## Finding the biaxial strain in the (100) plane at which Cd2SnO4 (Pbam) attains a chosen band gap

The aim here is to find at which biaxial strain in the (100) plane the band gap of Cd2SnO4 (Pbam) comes to 1.78 eV, within 0.02 eV. I answer this with G0W0@r2SCAN calculations in VASP 6.6.1. For the geometries, I used structures relaxed beforehand with a different method, HSE06. Calculations can be carried out only at the following settings: -2.4, -1.2, 0, +1.2 and +2.4 %.

The first run, at 0 %, gave 1.72 eV. The result is too low, but one point cannot show the direction of change, so I added a run at -1.2 %. This gave 1.79 eV. This lies within the tolerance around the target of 1.78 eV, so I ended the search after two runs. Interpolating between the runs, exactly 1.78 eV would be reached at about -1.03 %.